The aim is to identify which of 9 crystals that contain phosphorus has a density of 4.289 g/cm³, within 0.070 g/cm³. The density is calculated for one candidate at a time, using PBE in Quantum ESPRESSO.

The mean atomic mass is already known for each candidate and is listed in the following table.

\begin{tabular}{lrr}
\hline
candidate & structure & mean atomic mass (u) \\
\hline
Al3Ga3PN5 & P3m1 & 32.6 \\
In2AsP & R3m & 83.9 \\
AlGa2P3 & P3m1 & 43.2 \\
Sn4P3 & R-3m & 81.1 \\
GaP & rock salt & 50.3 \\
CdP2O6 & C2/c & 30.0 \\
Al3SbAsP & Imm2 & 51.4 \\
Ga4AsP3 & P3m1 & 55.8 \\
In4As3P & P3m1 & 89.4 \\
\hline
\end{tabular}

In earlier results for crystals that contain phosphorus, those with a higher mean atomic mass have mostly shown a higher density. The search makes use of this relation when selecting candidates. The search begins with Al3SbAsP. Its density is calculated to be 3.473 g/cm³. The value lies below the target. The search therefore moves to Sn4P3, whose mean atomic mass of 81.1 u is higher, and obtains 5.635 g/cm³. The straight line through the two latest results reaches the target at a mean atomic mass near 62.6 u. Ga4AsP3, whose mean atomic mass of 55.8 u is the closest among those left, gives 4.300 g/cm³. This crystal meets the criterion, and no further candidates need to be examined.